# Tuning the volume per atom of SiO2 (P6_3/mmc) by biaxial strain in the (10-10) plane

Exercise: at which biaxial strain in the (10-10) plane does the volume per atom of SiO2 (P6_3/mmc) reach 17.05 Å³, within 0.03 Å³? Calculations with BKS in LAMMPS 22 Jul 2025 answer this. We may compute the crystal at -1.6, -0.8, 0, +0.8 and +1.6 % and at no other setting.

Run 1, at 0 %, gives 16.93 Å³. The value is too low. We know that stretching a crystal usually gives it more volume, so +0.8 % is the setting to try, and it yields 17.06 Å³. Close enough to 17.05 Å³, within the tolerance. Done.